At which biaxial strain in the (0001) plane does the density of Sr2TaBiO6 (R-3) come to 7.475 g/cm³, within 0.010 g/cm³? I settle this with PET-OMAD-S+D3(BJ) calculations in UPET. The set of settings I can compute is fixed to 0, +1, +2 and +3 %, and no other setting can be checked.

I begin with a run at 0 % and obtain 7.654 g/cm³.

The last run left the value too high. Given that stretching a crystal usually lowers its density, the next setting should be +2 %. With it I get 7.475 g/cm³.

With this the target is met, and I close the search after two runs.